Adjusting biaxial strain in the (0001) plane to reach a target density in ZnIn2SiO6 (R-3)

The aim is to find the biaxial strain in the (0001) plane that brings the density of ZnIn2SiO6 (R-3) to 6.337 g/cm³, to within 0.010 g/cm³. Each run is a calculation with PBE in VASP 6.6.1. Calculations are available only at 0, +1, +2 and +3 %.

The first run, at 0 %, gives 6.430 g/cm³.

The value found up to this point is too high. Stretching a crystal usually lowers its density, so the search moves to +1 %, where the result is 6.334 g/cm³.

That is close enough to the target of 6.337 g/cm³, and the search stops here.